This part looks for the pressure that gives WSi2 (I4/mmm) a c-axis Drude plasma energy of 3.286 eV, within 0.010 eV. All runs use PBEsol in VASP. The settings we can compute are limited to 0, 4, 8, 12 and 16 GPa.

At 0 GPa, the first run gives 3.063 eV. A first run at the outermost setting gave a value that was too low. The only way to go from there is toward the other end, so we tried 8 GPa next and got 3.210 eV. From a straight line through the two latest points, the target should lie near 12.1 GPa. At 12 GPa, the nearest available setting, we get 3.283 eV. This meets the target of 3.286 eV within the tolerance, so no further runs are needed.